Biaxial strain in the (001) plane and the minimum direct gap of Si2GeN4 (Pm)

This section records a search for the biaxial strain in the (001) plane at which the minimum direct gap of Si2GeN4 (Pm) equals 3.18 eV to within 0.02 eV. All runs used PBEsol in SIESTA 5.4.2. I had relaxed the crystal structures with PBE before these calculations. My runs can be set up at 0, +1, +2 and +3 % and nowhere else.

The first run, at 0 %, gives 3.58 eV. My first run used a setting at one end of the range, and its value came out too high. That leaves only the settings on one side, so I ran +1 % next. It gives 3.46 eV. A straight line through the two latest runs points to about +3.3 %. The nearest available setting is +3 %, where I obtained 3.17 eV. The run at +3 % gives 3.17 eV and meets the target of 3.18 eV, after three runs.

The runs described above are listed below in chronological order.

| strain (%) | minimum direct gap (eV) |
|---|---|
| 0 | 3.58 |
| 1 | 3.46 |
| 3 | 3.17 |